**Searching crystals that contain gallium for a wanted mean nearest-neighbour distance**

The question was which of these 10 crystals that contain gallium has a mean nearest-neighbour distance of 2.4976 Å, give or take 0.0050 Å. I ran the candidates one by one with GFN1-xTB in tblite. Each candidate's mean atomic mass was already available:

```
candidate	mean atomic mass (u)
Al6Ga2As7P (Cm)	53.55
AlGa2SbP4 (Amm2)	51.51
GaB3P2N2 (P-6m2)	24.01
GaIn4As2P3 (R3m)	77.18
AlGa6InP8 (Pm)	50.50
AlGa3SbP3 (Pmm2)	56.35
Al5GaAs3P3 (P31m)	43.53
GaAs (wurtzite)	72.32
Ga5SbAs4 (R3m)	77.01
Ga5InAs6 (Cm)	76.08
```

Among crystals that contain gallium, a higher mean atomic mass mostly goes with a larger mean nearest-neighbour distance. That guides the choice here.

I started with AlGa2SbP4, which gave 2.4143 Å.

Too low. Next was AlGa3SbP3, with a higher mean atomic mass of 56.35 u. The result was 2.4414 Å.

A straight line through the last two results puts the target at a mean atomic mass of about 66.39 u. Of those left, GaAs comes nearest, at 72.32 u. It gave 2.4979 Å.

This one fits, so I stopped here.